For RbH (rock salt), the aim is a mean nearest-neighbour distance of 2.906 Å, within 0.004 Å, and the quantity to be varied is the biaxial strain in the (001) plane. The calculations were carried out at the PBEsol level in VASP. Calculations are, however, available only at -3, -2, -1 and 0 %, so the answer must be drawn from these settings alone.

The calculation at 0 % returns 2.963 Å.

Because stretching a crystal usually moves its atoms apart, a value that is too high indicates which side of the range to explore. The next run, at −1 %, yields 2.934 Å.

On a linear estimate, the target should be met at approximately −2.0 %. The closest setting on offer is −2 %, and there the result is 2.904 Å.

As this is within the tolerance of the target, the search is complete, having required three runs in all.